At which biaxial strain in the (001) plane does the maximum zone-centre phonon frequency without LO shift of Ba2HfTiO6 (Fm-3m) reach 817.23 cm⁻¹, within 5.00 cm⁻¹? We answer this with calculations using r2SCAN in the unnamed code. For this question, the set of allowed settings is fixed: -3, -2, -1 and 0 %.

Starting at 0 %, the calculation gives 786.41 cm⁻¹. The result of the first run, made at the edge of the range of settings, was below the target. This leaves settings on one side only. Of these, -1 % is run next, with the result 805.33 cm⁻¹.

The linear estimate from the last two runs is about -1.6 %. At -2 %, the nearest available setting, the result is 829.71 cm⁻¹. The search ends without a match. The target of 817.23 cm⁻¹ lies between the results for the neighbouring settings -2 % and -1 %, but neither result is within the tolerance. The closer of the two is -1 %, with 805.33 cm⁻¹. A straight line between the two results reaches the target at about -1.5 %.